We ask at which share of Te replaced by S the mean nearest-neighbour distance of KLiTe (P4/nmm) reaches 2.81 Å, within 0.02 Å, and answer this with PBEsol calculations in Quantum ESPRESSO. Runs are available at 0, 25, 50, 75 and 100 % and at no other settings.

The first run, at 75 %, gives 2.76 Å. Since the result is too low and one run alone does not show the direction, a second run followed at 50 %. It yields 2.82 Å. With 2.82 Å at 50 %, the target of 2.81 Å is met. The search took two runs.